The biaxial strain in the (001) plane at which the density of TaNbN (Cm) reaches 12.08 g/cm³, within 0.02 g/cm³, was determined from PBEsol calculations performed with VASP. Only the settings -1.6, -0.8, 0, +0.8 and +1.6 % could be sampled in the calculations.

At 0 %, a value of 12.12 g/cm³ was obtained.

The value obtained so far was too high. Since stretching a crystal usually lowers its density, the search moved to +0.8 %, which gave 12.02 g/cm³.

No setting was found that meets the tolerance. The results for 0 % and +0.8 %, two neighbouring settings, lie on either side of 12.08 g/cm³. With 12.12 g/cm³, 0 % comes closest. Interpolating linearly between the two results gives an estimate of about +0.32 %.